Calculations with r2SCAN+rVV10+SOC in the unnamed code are used to find the biaxial strain in the (0001) plane at which the strain normal to the plane of Sn3TeSe5 (R3) comes to 0.7 %, to within 0.2 %. Calculations are available only at -1.5, -0.75, +0.75 and +1.5 %.

The search begins at -1.5 %, where the result is 1.4 %.

Because a crystal that is stretched in a plane usually gets thinner across it, a value that is too high points to -0.75 % as the next setting. This run gives 0.7 %.

With this result inside the tolerance, the search is complete after two runs.